Which of 12 point defects in crystals that contain tellurium has a change in volume per atom of 1.71 %, within 0.20 %? We calculate the change in volume per atom one candidate at a time with r2SCAN in VASP.

Values of the distance to the site's neighbours from earlier calculations are available for all candidates and appear in the table that follows.

```
candidate   crystal structure                      defect  mean distance to neighbours (Å)
GeSb2Te4                 R-3m  Bi-doped, cell of 28 atoms                             3.12
Sb4Te5Se                  P-1  Bi-doped, cell of 30 atoms                             3.09
K2Te             antifluorite   I-doped, cell of 24 atoms                             3.71
GaHgSbTe                  R3m                      25% Se                             2.70
Hg4Te3S                 I-42m   I-doped, cell of 32 atoms                             3.17
MgHgTeSe                  R3m  Cu-doped, cell of 28 atoms                             2.49
ZnTe                   P6_422                    8.33% As                             2.45
CdHg2Te3                 Imm2  Bi-doped, cell of 30 atoms                             3.05
Te                     P3_121                    11.1% Be                             2.41
ZnHgTeS                   R3m  In-doped, cell of 28 atoms                             2.61
CdSn2Te2Se               P3m1  Cl-doped, cell of 24 atoms                             3.08
GeSn2Te2Se               P3m1  Tl-doped, cell of 24 atoms                             3.09
```

For point defects in crystals that contain tellurium, earlier results indicate that the change in volume per atom is mostly larger where the distance to the site's neighbours is larger, and the search made use of this. Starting with GaHgSbTe with 25% Se, the calculated change in volume per atom is -2.11 %. To raise the result, we choose a crystal with a larger distance to the site's neighbours, I-doped Hg4Te3S at 3.17 Å, which gives 3.77 %. A linear estimate from the last two results places the target near a distance to the site's neighbours of 3.01 Å, so we take Bi-doped CdHg2Te3, the closest remaining candidate at 3.05 Å, which yields 2.50 %. The guiding rule, applied to the results gathered so far, narrows the distance to the site's neighbours of the wanted crystal to the range from 2.70 Å to 3.05 Å. None of the candidates left to try falls within it, so the screening stops short of its aim, the nearest value being the 2.50 % found for Bi-doped CdHg2Te3.